Which of these 8 crystals that contain silver has a band gap of 1.196 eV, within 0.040 eV? To find out, we calculate the band gap candidate by candidate, with PBEsol+D3 in SIESTA. All structures had first been relaxed with r2SCAN, and the calculations were then done on those structures. The table below lists the mean atomic mass of each candidate, which is already known.

| candidate | structure | mean atomic mass (u) |
|---|---|---|
| Ag2HgSnS4 | Ama2 | 83 |
| GaAgTe2 | I-42d | 108 |
| Ag4SiGeS6 | P1 | 60 |
| ZnAg2SnS4 | Ama2 | 66 |
| AlGaAg2S4 | I-4 | 55 |
| RbKInAgCl6 | F-43m | 56 |
| MgAg2SnS4 | Ama2 | 61 |
| AlGaAg2Se4 | I-4 | 79 |

The choice is guided by what earlier results show for crystals that contain silver. Within this group, a higher mean atomic mass mostly comes with a smaller band gap.

We start the search with ZnAg2SnS4 and obtain 0.160 eV. That lies below the target, so we look for a lower mean atomic mass. The choice is AlGaAg2S4, whose mean atomic mass is 55 u, and the result is 1.644 eV. That lies above the target, so we look for a higher mean atomic mass. The choice is MgAg2SnS4, whose mean atomic mass is 61 u, and the result is 0.451 eV. A linear estimate gives a mean atomic mass of about 57 u. Among the remaining candidates, RbKInAgCl6 comes closest at 56 u. It gives 0.947 eV. So the search ends without a match. Taking the results so far together with the rule that guided the search, the crystal we want should have a mean atomic mass between 55 u and 56 u, yet none of the candidates we have not tried falls in that range. The closest we came was RbKInAgCl6, at 0.947 eV.